Our search covers 13 silicon-doped crystals. The target is a substitution energy of 1.61 eV with a tolerance of 0.10 eV. Each step is one calculation with PET-MAD-S 1.6+D3(BJ) in UPET 0.3.1. The change in volume per atom of each candidate has been calculated before. These results are collected below.

| candidate | crystal structure | defect | change in volume (%) |
|---|---|---|---|
| In6AsP5 | Cm | Si-doped, cell of 24 atoms | 0.7 |
| Ga4As3P | P-43m | Si-doped, cell of 32 atoms | 0.5 |
| InP | zinc blende | Si-doped, cell of 32 atoms | -2.0 |
| Al5As2P3 | I-4m2 | Si-doped, cell of 50 atoms | -0.4 |
| AlIn3P4 | P-43m | Si-doped, cell of 32 atoms | -0.7 |
| Al3Ga2SbAs4 | R3m | Si-doped, cell of 30 atoms | -0.2 |
| C | diamond | Si-doped, cell of 54 atoms | 3.2 |
| Ga2AsP | Pm | Si-doped, cell of 24 atoms | -0.2 |
| ScAlN2 | R-3m | Si-doped, cell of 28 atoms | -0.8 |
| SrZn2As2 | P-3m1 | Si-doped, cell of 30 atoms | 0.1 |
| GaBP2 | R3m | Si-doped, cell of 28 atoms | -1.1 |
| InN | zinc blende | Si-doped, cell of 32 atoms | 4.0 |
| GaP | R-3m | Si-doped, +0.75% biaxial strain in the (0001) plane, cell of 28 atoms | 0.0 |

A trend from earlier results guides the choice. Among silicon-doped crystals, those whose change in volume per atom is larger mostly have a substitution energy that is higher.

Our first calculation is for Si-doped GaBP2. The substitution energy is -0.12 eV. The result falls short of the target. So we look for a larger change in volume per atom and take Si-doped In6AsP5, with 0.7 %. Its result is 1.66 eV. This crystal meets the target of 1.61 eV. The search took two runs.